This memo reports a search for the pressure at which PdPtSiGe (Pm) has a density of 10.55 g/cm³, to within 0.04 g/cm³. All runs use PET-OMat-S in UPET. Runs are available only at 0, 2.5, 5 and 10 GPa.

At 0 GPa, the starting point, the result is 10.44 g/cm³. Current result: too low. It is known that pressure raises the density. That points to 5 GPa, which gives 10.79 g/cm³. A straight line through the last two runs reaches the target at about 1.6 GPa. The nearest available setting is 2.5 GPa, which gives 10.62 g/cm³. For the neighbouring settings 0 GPa and 2.5 GPa, the results sit on either side of 10.55 g/cm³, but neither lies within tolerance. The search closes here without a match. Nearest is 2.5 GPa at 10.62 g/cm³, and linear interpolation suggests about 1.5 GPa.